**Finding the pressure at which VW4Si10 (I4/mmm) reaches a target lattice parameter c**

At which pressure does the lattice parameter c of VW4Si10 (I4/mmm) come to 38.97 Å, within 0.02 Å? This is determined with PBE in Quantum ESPRESSO 7.5. Runs exist for 0, 2, 4, 6 and 8 GPa and for no other setting.

At 2 GPa, the first run yields 39.18 Å. Because pressure usually shortens the lattice parameters, a value that is too high calls for 6 GPa. This gives 38.98 Å. The result matches the target of 38.97 Å within tolerance, and no further runs are needed.